The aim was to identify the pressure at which WO3 (ReO3 type) has a volume per atom of 12.9 Å³, within 0.1 Å³. To this end, r2SCAN calculations were carried out with VASP. No runs are possible at settings other than 0, 5, 10 and 20 GPa.

At 5 GPa, a value of 13.5 Å³ was obtained. The value obtained so far was too high. Since pressure lowers the volume per atom, the search moved to 10 GPa, which gave 13.3 Å³. A linear estimate from the previous two runs suggests 20.0 GPa. Accordingly, 20 GPa was chosen as the nearest available setting, yielding 12.9 Å³. This result agrees with the target within the tolerance, so that no further runs were required.